At which pressure does the mean nearest-neighbour distance of LaYAl2O6 (I-42m) come to 1.9803 Å, within 0.0006 Å? The question was answered with PBEsol calculations carried out in VASP. Runs are available at 0, 1.5, 3 and 4.5 GPa and at no other settings, which means the setting in question can only be one of these.

The first run, at 0 GPa, gives 1.9930 Å. It is known that pressure usually brings the atoms closer together. With the current value too high, this pointed the search toward 1.5 GPa, and the run there gave 1.9886 Å.

A linear estimate from the last two results places the target near 4.3 GPa. The closest setting available is 4.5 GPa, where the value is 1.9802 Å. The run at 4.5 GPa, with 1.9802 Å, meets the target of 1.9803 Å, and the search ends after three runs.